Task: search 10 sheets that contain tin for an electron affinity of 2.08 eV within 0.10 eV, running r2SCAN in VASP 6.6.1 for one candidate at a time. The structures had been relaxed beforehand with a different method, r2SCAN+D3(BJ).

From earlier calculations, the candidates have the following values of band gap.

| candidate | form | band gap (eV) |
|---|---|---|
| HfSn2S6 | 2 layers | 1.36 |
| SnO | single layer | 3.42 |
| TiSn2S6 | 2 layers | 0.85 |
| SnO2 | 3 layers | 2.83 |
| SnSeS | 2 layers | 1.17 |
| GeSn2Se6 | 2 layers | 0.59 |
| SnH4N2F2 | 2 layers | 4.09 |
| ZrSnS4 | single layer | 0.64 |
| SnPbI6 | single layer | 1.12 |
| Sn3Se4S2 | 2 layers | 1.15 |

Guide: in earlier results for sheets that contain tin, the electron affinity is mostly smaller where the band gap is larger. Calculating TiSn2S6 first yields an electron affinity of 5.89 eV. The result is above the target, so we move to a larger band gap and take SnH4N2F2, at 4.09 eV. Result: 2.15 eV. This crystal meets the tolerance and ends the search.